# Si3Sn (P3m1): setting the mean nearest-neighbour distance by share of Si replaced by Ge

Calculations with GFN1-xTB, run in tblite 0.8.0, are used to find the share of Si replaced by Ge at which Si3Sn (P3m1) has a mean nearest-neighbour distance of 2.4784 Å to within 0.0040 Å. Runs can be performed only at 0, 33.3, 66.7 and 100 %.

A first run at 0 % yields 2.4420 Å.

An extreme setting was tried first and gave too low a value. The remaining options all lie on one side, so 33.3 % comes next: 2.4763 Å. This is within the tolerance, so the search ends.